Which biaxial strain in the (0001) plane puts the maximum atomic spin moment of Co2Cu3 (R-3m) at 1.682 μB, allowing 0.004 μB either way? Runs with PBEsol in Quantum ESPRESSO provide the answer. Runs were possible at a fixed set of values, namely -3, -1.5, 0, +1.5 and +3 %.

We start at 0 %. The result is 1.643 μB. So far the value is too low. To learn which way to move, we also run at -1.5 %. That gives 1.625 μB. The last two runs define a straight line. It hits the target at roughly +3.2 %. At +3 %, the nearest setting, the value is 1.682 μB. The value falls within the tolerance. With three runs, the search is complete.